**Tuning the mean nearest-neighbour distance of Ni3Se2 (R32) by biaxial strain in the (0001) plane**

For Ni3Se2 (R32), the question is which biaxial strain in the (0001) plane gives a mean nearest-neighbour distance of 2.337 Å, with a tolerance of 0.002 Å. The runs use CHGNet 0.3.0 in the chgnet package. Calculations are available only at -1.5, -1, -0.5 and 0 %.

A first run at 0 % yields 2.357 Å.

The value found up to this point is too high. Stretching a crystal usually moves its atoms apart, so the search moves to −1 %, where the result is 2.336 Å.

That is close enough to the target of 2.337 Å, and the search stops here.